The task was to find the pressure that brought the density of Cr3Si (Pm-3n) to 6.99 g/cm³, within 0.02 g/cm³. Each run was an SCAN calculation done in VASP. We could only run calculations at 0, 4, 8 and 16 GPa, so we limited the search to these settings.

Our first run was at 0 GPa. It gave 6.90 g/cm³. We were too low at this stage. Since pressure raises the density, we moved to 8 GPa, on the side that should correct this. That run gave 7.09 g/cm³. From the last two points, a straight line gave about 3.8 GPa for the target. The nearest available setting was 4 GPa. It gave 7.00 g/cm³. The value lay within the tolerance, and the search was complete after three runs.